At which biaxial strain in the (001) plane does the mean nearest-neighbour distance of Co5NiPd (Cm) reach 2.4705 Å, within 0.0004 Å? We answer this with MACE-MPA-0 calculations in MACE 0.3.16. Our calculations admit no settings other than -2, -1, 0, +1 and +2 %.

We start the search at 0 %, which gives 2.4766 Å.

The value exceeds the target, and one point alone gives no direction. We therefore run at +1 % and find 2.4736 Å.

A linear estimate from the last two runs places the target near +2.0 %. We run at +2 %, the closest available setting, and obtain 2.4706 Å.

The value falls within the tolerance, which concludes the search.